The question for HfTi2NbN4 (Pmm2) is this: at which pressure does its density come to 8.66 g/cm³, within 0.01 g/cm³? Calculations with PBEsol in SIESTA will tell us. In answering this, we are restricted to the settings at which a run can be made, namely 0, 1.5, 3, 4.5 and 6 GPa.

We begin at 0 GPa, where the calculation yields 8.57 g/cm³. So far the result is too low. Physics tells us that pressure raises the density, and following that hint we move to 1.5 GPa, where the value comes out at 8.62 g/cm³.

A straight line through the last two runs reaches the target at about 2.7 GPa. The nearest available setting is 3 GPa, which gives 8.66 g/cm³. The result therefore lies close enough to the target of 8.66 g/cm³, and we stop after three runs.

To summarise the procedure, the table lists every run described so far, in the sequence in which it was performed.

```
pressure (GPa)  density (g/cm³)
0                          8.57
1.5                        8.62
3                          8.66
```